This search goes through 8 crystals of space group Pm-3m looking for a refractive index of 1.790 within 0.030. The refractive index of each candidate comes from a separate PBEsol calculation in VASP.

Each candidate's band gap is known from previous calculations and is listed below.

| candidate | band gap (eV) |
|---|---|
| Sr3PCl3 | 1.47 |
| Rb4I3Br | 3.85 |
| Ca3PCl3 | 1.66 |
| Ba4Te3Se | 1.52 |
| Rb3KCl4 | 4.90 |
| Ba4S3O | 1.46 |
| GaAl3N4 | 1.79 |
| Mg3PCl3 | 2.28 |

Earlier results for crystals of space group Pm-3m show that those with a larger band gap mostly have a lower refractive index. This guides which candidate to try next. The first candidate is GaAl3N4, and its refractive index comes out at 2.406. Above target. Going to a larger band gap, we calculate Rb3KCl4 (4.90 eV) and get 1.546. A straight line through the last two results puts the target at a band gap of about 4.02 eV. Of the candidates left, Rb4I3Br comes nearest with 3.85 eV, and it gives 1.671. The result is below the target. Next is Mg3PCl3, whose band gap is smaller at 2.28 eV, and it comes out at 2.142. This is where the search stops. Judging by the results and the guiding rule, a matching crystal would have a band gap somewhere between 2.28 eV and 3.85 eV. Among the candidates not yet tried, none lies there. The closest result so far is 1.671, for Rb4I3Br.